Search among films with (110) faces that contain oxygen for a target band gap

The question was which of 11 films with (110) faces that contain oxygen has a band gap of 3.0 eV, within 0.1 eV. We calculated the band gap for one candidate at a time with r2SCAN in VASP. Each candidate's mean nearest-neighbour distance had been calculated earlier. These values are given below.

```json
[
  {"candidate": "BiVO4(110)", "crystal structure": "I4_1/amd", "film": "10.3 Å", "mean nearest-neighbour distance (Å)": 1.81},
  {"candidate": "Li2SiO3(110)", "crystal structure": "Cmc2_1", "film": "9.2 Å", "mean nearest-neighbour distance (Å)": 1.69},
  {"candidate": "MgO(110)", "crystal structure": "zinc blende", "film": "6.5 Å", "mean nearest-neighbour distance (Å)": 1.91},
  {"candidate": "Ag4WO4(110)", "crystal structure": "I4/mmm", "film": "9.9 Å", "mean nearest-neighbour distance (Å)": 2.09},
  {"candidate": "HfSnO4(110)", "crystal structure": "I4_1md", "film": "7.3 Å", "mean nearest-neighbour distance (Å)": 2.00},
  {"candidate": "ZrSiO4(110)", "crystal structure": "I4_1/amd", "film": "4.7 Å", "mean nearest-neighbour distance (Å)": 1.72},
  {"candidate": "HfSiO4(110)", "crystal structure": "I4_1/amd", "film": "4.6 Å", "mean nearest-neighbour distance (Å)": 1.72},
  {"candidate": "ZnO(110)", "crystal structure": "rock salt", "film": "15.1 Å", "mean nearest-neighbour distance (Å)": 2.08},
  {"candidate": "YAsO4(110)", "crystal structure": "I4_1/amd", "film": "7.5 Å", "mean nearest-neighbour distance (Å)": 1.80},
  {"candidate": "Si2N2O(110)", "crystal structure": "Cmc2_1", "film": "18.9 Å", "mean nearest-neighbour distance (Å)": 1.66},
  {"candidate": "HfO2(110)", "crystal structure": "I4_1/amd", "film": "5.6 Å", "mean nearest-neighbour distance (Å)": 1.95}
]
```

Earlier results for films with (110) faces that contain oxygen showed that those with a larger mean nearest-neighbour distance mostly have a smaller band gap. This guided the choice of candidates.

The search began with MgO(110). Its band gap was 3.5 eV. This was too high, so a crystal with a larger mean nearest-neighbour distance came next: HfO2(110), whose mean nearest-neighbour distance is 1.95 Å. It gave 4.5 eV. The result of HfO2(110) moved away from the target despite its mean nearest-neighbour distance, so the rule of thumb did not hold here. We continued. Since the result was too high, we chose ZnO(110), with a larger mean nearest-neighbour distance (2.08 Å). Its result was 0.6 eV. From a linear estimate through the last two results, the target lay near a mean nearest-neighbour distance of 2.00 Å. Of the candidates left, HfSnO4(110) came closest with 2.00 Å. It gave 2.9 eV. This crystal met 3.0 eV, which ended the search after four runs.